### The biaxial strain in the (001) plane at which Ta3Al3N8 (Pm) reaches a target volume per atom

The task: find the biaxial strain in the (001) plane at which Ta3Al3N8 (Pm) has a volume per atom of 13.388 Å³, to within 0.020 Å³. We compute with MACE-MPA-0 in MACE 0.3.16. Only -1.5, -0.75, 0, +0.75 and +1.5 % are available as settings for the runs.

The first run, at 0 %, gives 13.290 Å³.

We know that stretching a crystal usually gives it more volume. With the current value too low, this points to +0.75 %, which yields 13.389 Å³.

This matches the target 13.388 Å³ within the tolerance, so no further run is needed. The search uses two runs.

Interpolation between the runs puts exactly 13.388 Å³ at about +0.742 %.